Target: a bulk modulus of 176 GPa, within 2 GPa, among 8 crystals with the Heusler structure. Candidates were calculated one by one with MACE-MPA-0 in MACE.

From earlier calculations, the candidates have the following mean nearest-neighbour distances:

```
candidate  mean nearest-neighbour distance (Å)
Ni2AgSn                                 2.6750
V2MnSi                                  2.4970
RuWGe2                                  2.6726
Li2LaAl                                 3.0116
MnNi2Sn                                 2.6269
Ni2AuSn                                 2.6775
Ni2AuSb                                 2.6976
Ni2CuSn                                 2.5872
```

Among earlier results for crystals with the Heusler structure, those with a larger mean nearest-neighbour distance mostly have a lower bulk modulus, which guides the choice here.

The first candidate is Ni2CuSn, with a bulk modulus of 153 GPa.

The result is below the target, so we moved to V2MnSi, whose mean nearest-neighbour distance is smaller at 2.4970 Å. It gives 177 GPa.

This meets the target of 176 GPa, so it is the crystal in question.